To find the biaxial strain in the (001) plane that brings the Fermi velocity of NaPd3 (I4/mmm) to 2.130 ×10⁵ m/s, within a tolerance of 0.020 ×10⁵ m/s, a sequence of LDA calculations was run with VASP. The geometries entering these calculations stem from an earlier relaxation with PBEsol. It should be kept in mind that the available settings are limited to 0, +1, +2 and +3 %.

The opening run is made at +2 % and returns 1.879 ×10⁵ m/s. This value is too low, and since a single run cannot show which direction to take, a second run is made at +1 %, giving 1.995 ×10⁵ m/s.

A straight line through the last two runs reaches the target at about -0.2 %, and the nearest available setting, 0 %, gives 2.142 ×10⁵ m/s. As this result falls within the tolerance around the target of 2.130 ×10⁵ m/s, the search stopped at this point.